I searched 11 crystals that contain bismuth for one with a volume per atom of 19.7 Å³, allowing 0.5 Å³ either way. The volume per atom of each candidate came from a separate PBEsol calculation in the unnamed code. The mean atomic mass of every candidate was known beforehand. Here it is:

```
candidate	structure	mean atomic mass (u)
In3BBiAs3	Amm2	98.63
InTlBi2	Pmma	184.29
Gd4BiSbO4	P4/mmm	102.37
Sr3Bi2O8	R-3m	62.22
K3Li3Bi2	P-6m2	69.51
Li3BiS3	R3c	46.57
AlInBi2	R-3m	139.94
Pb4Bi2O	I4/mmm	180.39
InBi2BrO4	P4/mmm	84.58
NbBi2O6	Pbca	67.43
Bi2TeO2	I4/mmm	115.51
```

A helpful pattern from earlier work on crystals that contain bismuth is that those with a higher mean atomic mass mostly have a larger volume per atom. We can use that to decide which candidate to try.

1. The first candidate is Li3BiS3, and its volume per atom comes out at 19.1 Å³.
2. The result is below the target. I therefore moved to a crystal with a higher mean atomic mass, namely Sr3Bi2O8 (62.22 u), which gives 16.7 Å³.
3. This time the rule of thumb failed: Sr3Bi2O8 ended up further from the target. Clearly there is more to it than the mean atomic mass, but the search continues. Since the value falls short, the next candidate is InBi2BrO4, whose mean atomic mass of 84.58 u is higher. The result is 16.6 Å³.
4. The result for InBi2BrO4 moved away from the target, against the rule of thumb, so the mean atomic mass is not all that counts. The search goes on. Since the value falls short, the next candidate is Gd4BiSbO4, whose mean atomic mass of 102.37 u is higher. The result is 19.9 Å³.

This is close enough to the target of 19.7 Å³, so the search ends here, after four runs.